Finding the share of Ge replaced by Pb at which GeO2 (rutile) reaches a set lattice parameter a

Goal: the share of Ge replaced by Pb at which the lattice parameter a of GeO2 (rutile) reaches 4.531 Å, within 0.010 Å. Calculations use HSE06 in the unnamed plane-wave code. Calculations can be done for 0, 6.25, 12.5 and 25 % and for no other settings.

Run 1, at 6.25 %: 4.447 Å. Below target. With one point the trend is unknown, so 0 % is tried next. Result: 4.409 Å. Drawing a straight line through the two latest runs points to about 20.1 %. So the next run is at 25 %, which gives 4.563 Å. 6.25 % and 25 % bracket the target. So 12.5 % is tried next. Result: 4.491 Å. The target of 4.531 Å is not met by any setting. It lies between the results for 12.5 % and 25 %. Both miss the tolerance. 25 % gives the closest value, 4.563 Å. Interpolation suggests about 19.4 %.